## Solving for pressure at a prescribed change in volume per atom of BiFeO3 (R3c)

The pressure is sought at which the change in volume per atom of BiFeO3 (R3c) comes to −4.1 %, within 0.2 %. The change in volume per atom is calculated with PET-OMat-S in UPET 0.3.1. Restriction: the setting is limited to 1.5, 3, 4.5 and 6 GPa.

The first run is at 1.5 GPa and gives −1.5 %. Since the first run already sat at an end of the range and came out too high, every remaining candidate lies on one side of it. Next: 3 GPa. Result: −2.8 %.

The linear estimate is about 4.5 GPa, and the nearest setting available is 4.5 GPa. It gives −4.0 %. This is within the tolerance, and the search ends.